For ZrHf3O8 (I-42m), the biaxial strain in the (001) plane is sought at which the in-plane stress comes to 5.35 GPa, within 1.00 GPa. Each run is a calculation with r2SCAN in the unnamed plane-wave code. The set of settings at which calculations were possible is limited to -2, -1, +1 and +2 %.

The search begins at -2 %, where the value obtained is -12.76 GPa.

Given that the present result is too low, and given that more stretching needs more tensile stress, the appropriate next setting is +1 %. It gives 5.84 GPa.

The result is therefore within the tolerance, and the search concludes.

Interpolating between the calculated points, a value of exactly 5.35 GPa would correspond to roughly +0.92 %.